Calculations with PBEsol, run in VASP, are used to find the biaxial strain in the (001) plane at which NaLiTi2O4 (C2/m) has a density of 4.152 g/cm³ to within 0.010 g/cm³. No settings other than -2, -1, 0, +1 and +2 % are available for calculation.

First run: 3.994 g/cm³ at +1 %. Current value: too low. As stretching a crystal usually lowers its density, the search turns to 0 %, which returns 4.056 g/cm³. From the last two runs, a linear estimate places the target at roughly −1.5 %. The run at −2 %, the nearest setting, yields 4.183 g/cm³. The target lies between the results at −2 % and 0 %, so the next run is at −1 %, between them. It gives 4.120 g/cm³. The search ends without a match. The target of 4.152 g/cm³ falls between the results for neighbouring settings −2 % and −1 %, yet both miss the tolerance. −2 % comes closest, with 4.183 g/cm³, and linear interpolation puts the target near −1.5 %.